## The minimum direct gap of Si2GeN4 (Pm) as a function of biaxial strain in the (100) plane: work so far

At which biaxial strain in the (100) plane does Si2GeN4 (Pm) reach a minimum direct gap of 3.616 eV, within 0.030 eV? We settle this with PBE calculations done in GPAW. The calculations can be done at -1.2, 0, +1.2 and +2.4 % and at no other settings.

Our first calculation was done at +2.4 %. It gives 3.361 eV. The first run already used the setting at the end of the range, and its value came out too low. Only settings on one side remain, so the next run used +1.2 %, which gave 3.536 eV. Since the last step did not go far enough, the next setting is −1.2 %, further in the same direction, with a result of 3.766 eV. The last two runs define a straight line that crosses the target at about +0.4 %. At 0 %, the closest setting we can use, the result is 3.674 eV. No available setting meets the tolerance. The neighbours 0 % and +1.2 % bracket the target of 3.616 eV, yet both miss it. Of the two, 0 % comes closest with 3.674 eV, and interpolating linearly between them puts the target near +0.5 %.